# The density of crystals of space group P-43m: locating a crystal with a wanted value

Here it is shown how one of 13 crystals of space group P-43m can be found with a density within 0.30 g/cm³ of 1.25 g/cm³. Each calculation is made with PBE in VASP 6.6.1 and covers a single candidate. Before the search is started, the mean atomic mass is known for every candidate, as shown below.

| candidate | mean atomic mass (u) |
|---|---|
| Sc5S | 43 |
| SbP3S4 | 43 |
| WC4 | 46 |
| Nb3N4 | 48 |
| NbWS4 | 67 |
| Ca | 40 |
| BeCd3Te4 | 107 |
| Hf4F3 | 110 |
| Zn4H | 53 |
| MgCd3S4 | 61 |
| Ga3BAs4 | 65 |
| SiGe7 | 67 |
| Sn4H | 95 |

For crystals of space group P-43m, the mean atomic mass and the density have mostly risen together in earlier results: a higher mean atomic mass went with a higher density. The next candidate is chosen on this basis.

The first candidate is SbP3S4, for which a density of 2.25 g/cm³ is obtained. This result is too high, so a crystal with a lower mean atomic mass is chosen next: Ca, whose mean atomic mass is 40 u. It gives 1.32 g/cm³. Since the result is close enough to the target, 1.25 g/cm³, this crystal is taken as the answer.